# Adjusting share of Pt replaced by Pd to obtain a given volume per atom for HgPt2Te3 (P-3m1)

At which share of Pt replaced by Pd does the volume per atom of HgPt2Te3 (P-3m1) come to 23.91 Å³, within 0.02 Å³? I settle this with PBEsol calculations in VASP. My calculations are restricted to the settings 0, 25, 50, 75 and 100 %, so I cannot evaluate any value in between.

I begin with a run at 75 % and obtain 23.97 Å³. The value is too high, but I do not yet know the direction. At 50 %, I obtain 24.04 Å³. I estimate the target at about 96 % with a straight line through the previous two runs. Running at 100 %, the nearest setting, I obtain 23.90 Å³. With this the target is met, and I close the search after three runs.